**Tuning the electron affinity of ZrBrN (single layer) by biaxial strain in its plane**

This search concerned the biaxial strain in its plane needed for ZrBrN (single layer) to reach an electron affinity of 4.215 eV, within 0.010 eV. The electron affinity was calculated with HSE06, using VASP. The structures used here had previously been relaxed with PBEsol. The calculations were restricted to the settings -2, -1, 0, +1 and +2 %, and no other values were accessible.

A first run was made at -2 % and gave 4.102 eV. Since the first run was at the limit of the range and gave too low a value, every remaining candidate lay on one side of it. The following run used -1 % and returned 4.178 eV. Since the last step had not gone far enough, the search continued in the same direction to 0 %, which gave 4.243 eV. The target of 4.215 eV lay between the results for -1 % and 0 %, which were neighbouring settings, but neither result was within the tolerance. The closer of the two was 0 %, with 4.243 eV. A straight line between the two results reached the target at about -0.4 %.

For reference, the runs were gathered in the following table in chronological order.

```
strain (%)  electron affinity (eV)
-2                           4.102
-1                           4.178
0                            4.243
```